We want to find the biaxial strain in the (001) plane at which MgAl3 (Cmmm) has a minimum optical phonon frequency of 130.37 cm⁻¹, give or take 2.00 cm⁻¹. To do so, we run calculations with MEAM in LAMMPS. It helps to keep in mind that the calculations cover just -3, -1.5, 0, +1.5 and +3 %, and nothing beyond these settings.

The first run, at 0 %, gives 134.23 cm⁻¹. Since the result lies above the target and one run says nothing about the trend, a second run follows at −3 %. The result is 149.58 cm⁻¹. Moving in that direction did not help, so we try +1.5 % on the opposite side and obtain 126.17 cm⁻¹. No available setting hits the target. The neighbouring settings 0 % and +1.5 % bracket 130.37 cm⁻¹, yet both results miss it by more than the tolerance allows. The nearest is 0 %, which gives 134.23 cm⁻¹, and a linear estimate between them places the target at roughly +0.7 %.